**Matching a required elastic constant C13 within crystals of space group P4/mmm**

There are 11 crystals of space group P4/mmm to choose from, and the goal is an elastic constant C13 of 125 GPa within 3 GPa. Candidates are calculated in turn with PW91 in SIESTA.

The table lists the volume per atom for each candidate, as obtained in earlier calculations.

| candidate | volume per atom (Å³) |
|---|---|
| Sr2NbSnO6 | 14.2 |
| Ba2ZrHfO6 | 15.0 |
| Sc2PCl3 | 22.9 |
| LuIn2Si | 22.2 |
| Al2NiRu | 12.9 |
| TaVC2 | 10.3 |
| ScInN2 | 12.4 |
| LuIn2Ge | 22.9 |
| Ta2Cu | 18.0 |
| LuGaIn2 | 22.7 |
| TaNbC2 | 11.3 |

Among crystals of space group P4/mmm, a larger volume per atom has mostly gone with a lower elastic constant C13 in earlier results, so the next candidate is chosen accordingly.

1. I started with LuIn2Si and got an elastic constant C13 of 49 GPa.
2. To bring the value up, the next candidate has a smaller volume per atom: Al2NiRu (12.9 Å³). The result is 123 GPa.

With this result inside the tolerance, the search is complete after two runs.